# MgCu2 (cubic Laves): solving for the pressure that yields a given density

Goal of this workflow: a density of 6.033 g/cm³ (within 0.030 g/cm³) for MgCu2 (cubic Laves), reached by adjusting the pressure. Each run is a PBEsol calculation in ABINIT. Calculations are possible at 0, 5, 10 and 15 GPa, and at no other settings.

Running at 10 GPa first, we obtain 6.530 g/cm³. The current result is too high. It is known that pressure raises the density, so the search continues with 0 GPa. This gives 6.038 g/cm³. The run at 0 GPa gives 6.038 g/cm³, which is close enough to 6.033 g/cm³. That completes the search in two runs.